### Matching a target formation energy within a set of crystals of space group P-4m2

Our question is which of 11 crystals of space group P-4m2 has a formation energy of -1.08 eV/atom, allowing a tolerance of 0.10 eV/atom. We calculate the formation energy with SevenNet-l3i5+D3(BJ) in SevenNet, one candidate after another. For each candidate we also know the mean nearest-neighbour distance from previous calculations. These values are collected in the following table.

```
candidate	mean nearest-neighbour distance (Å)
LaNbO4	2.19
ScNbO4	2.03
ScTaO4	2.02
HfSnO4	2.04
ZnCdSe2	2.51
In2SbAs	2.73
SiSnS4	2.29
LuTaO4	2.09
MgHgBr4	2.60
Zr3HfS8	2.56
YNbO4	2.13
```

A helpful pattern comes from earlier results for crystals of space group P-4m2: when the mean nearest-neighbour distance is larger, the formation energy is mostly higher too. We use this to decide where to look.

A first calculation for Zr3HfS8 gives -1.48 eV/atom.

The result is too low. Following our rule, we turn to MgHgBr4, which has a larger mean nearest-neighbour distance of 2.60 Å, and obtain -1.12 eV/atom.

So this is the crystal we were looking for, with a result close enough to -1.08 eV/atom. The search took two runs.